# Crystal selection by band gap among crystals of space group R-3m

Among 12 crystals of space group R-3m, a crystal with a band gap of 1.18 eV (tolerance 0.20 eV) is sought. Each candidate is calculated separately with G0W0@PBE in VASP 6.6.1. Structural relaxation was performed separately, with PBE+D3(BJ).

The following table gives the mean atomic mass of every candidate, which is available in advance.

```json
[
  {"candidate": "As2S3", "mean atomic mass (u)": 49.2},
  {"candidate": "GaS", "mean atomic mass (u)": 50.9},
  {"candidate": "Sb2S3", "mean atomic mass (u)": 67.9},
  {"candidate": "CdCl2", "mean atomic mass (u)": 61.1},
  {"candidate": "Bi2S3", "mean atomic mass (u)": 102.8},
  {"candidate": "MgCl2", "mean atomic mass (u)": 31.7},
  {"candidate": "Sb2TeSe2", "mean atomic mass (u)": 105.8},
  {"candidate": "Bi2Se3", "mean atomic mass (u)": 131.0},
  {"candidate": "Sc2Te3", "mean atomic mass (u)": 94.5},
  {"candidate": "In2S3", "mean atomic mass (u)": 65.2},
  {"candidate": "MgI2", "mean atomic mass (u)": 92.7},
  {"candidate": "ZnCl2", "mean atomic mass (u)": 45.4}
]
```

The choice is guided by earlier results for crystals of space group R-3m: in these, the band gap is mostly smaller where the mean atomic mass is higher.

1. Run 1, Sb2S3: 0.40 eV.
2. Since the value falls short of the target, the search moves to a lower mean atomic mass. CdCl2, at 61.1 u, gives 5.38 eV.
3. From a linear estimate, the target corresponds to a mean atomic mass near 66.8 u. In2S3, with 65.2 u, is the nearest remaining choice and gives 1.07 eV.

This crystal meets the criterion, which concludes the search.